### Which of the films that contain germanium has the wanted ionisation energy?

This search goes through 14 films that contain germanium, calculating one ionisation energy at a time with LDA in VASP, until one comes within 0.100 eV of 7.555 eV. Note the two steps: the structures were relaxed with r2SCAN, and the properties were calculated afterwards with a different method.

From earlier calculations, the candidates have the following values of band gap.

| candidate | crystal structure | film | band gap (eV) |
|---|---|---|---|
| SiGe3(11-20) | R3m | 6.0 Å, H-capped | 1.30 |
| Ge2SnO6(001) | C2/c | 10.6 Å | 1.19 |
| ThGeO4(001) | I4_1/a | 8.6 Å | 3.77 |
| Ge2TeSe(010) | Cm | 8.1 Å | 0.78 |
| Si3Ge4C(11-20) | P3m1 | 3.7 Å | 0.70 |
| Ge5C(11-20) | P3m1 | 3.8 Å | 0.40 |
| SiGe2(101) | I4_1/amd | 3.9 Å, H-capped | 1.87 |
| TiGeO4(100) | P-42_1m | 9.1 Å | 1.94 |
| SiGe(100) | Iba2 | 10.2 Å, H-capped | 0.21 |
| Al2SiGeO7(010) | Cm | 7.8 Å | 2.87 |
| Si2Ge(11-20) | P3m1 | 7.8 Å, H-capped | 1.13 |
| GeSn(10-10) | wurtzite | 3.7 Å, H-capped | 1.25 |
| Al4GeO8(001) | C2/m | 15.1 Å | 2.11 |
| Ge3N4(0001) | P6_3/m | 7.7 Å | 0.85 |

For films that contain germanium, a larger band gap has mostly gone together with a higher ionisation energy in earlier results, and this helps us decide which candidate to try.

A first calculation for Si2Ge(11-20) gives 4.734 eV. Too low. The next choice is Al2SiGeO7(010), with a larger band gap of 2.87 eV, and it yields 7.637 eV. Since this is close enough to 7.555 eV, we have found the crystal and stop here after two runs.